At which pressure does the lattice parameter a of TaNbC2 (P-6m2) come to 3.0458 Å, within 0.0030 Å? We run LDA calculations in Quantum ESPRESSO to find out. We restrict the search to 0, 5, 10 and 20 GPa, since the setup allows runs at these settings only.

The first result is 3.0663 Å, at 0 GPa.

The last run leaves the value too high. It is known that pressure usually shortens the lattice parameters. Accordingly, the next run takes 10 GPa, giving 3.0375 Å.

Drawing a straight line through the last two results, we expect the target at about 7.1 GPa. The closest setting we can use is 5 GPa, which gives 3.0515 Å.

The results for the neighbouring settings 5 GPa and 10 GPa straddle 3.0458 Å, and neither is close enough. The search settles on 5 GPa, the closer of the two, with 3.0515 Å. A linear fit between them reaches the target at about 7.0 GPa.